Using MACE-MPA-0 in MACE, we calculate the longitudinal speed of sound of 11 crystals that contain sodium one by one until a value of 3.49 km/s, within 0.10 km/s, is found.

As a starting point, the table below gives the mean nearest-neighbour distance of each candidate, taken from earlier calculations.

| candidate | mean nearest-neighbour distance (Å) |
|---|---|
| NaSr2BrO6 (Fm-3m) | 2.050 |
| Na6BiSbO8 (P2) | 2.164 |
| Na5InSe2S2 (P2_1) | 2.697 |
| Na4SeSO8 (F222) | 1.813 |
| NaLi2Pb (Heusler) | 3.061 |
| Na2TaNbO6 (P4mm) | 2.064 |
| NaBiO3 (R3c) | 2.162 |
| NaSbO2 (C2/c) | 2.081 |
| Na2LaLuS4 (C2/m) | 2.787 |
| Na4RuO4 (I4/m) | 2.088 |
| NaLaRu2O6 (Imm2) | 2.076 |

Earlier results for crystals that contain sodium show that those with a larger mean nearest-neighbour distance mostly have a lower longitudinal speed of sound. This tendency guides the choice among the candidates.

Starting with Na2TaNbO6, we obtain a longitudinal speed of sound of 6.41 km/s. This is too high, so a crystal with a larger mean nearest-neighbour distance comes next: NaLi2Pb, whose mean nearest-neighbour distance is 3.061 Å. It gives 3.46 km/s. No further crystals need to be examined, since this one meets the target within the tolerance.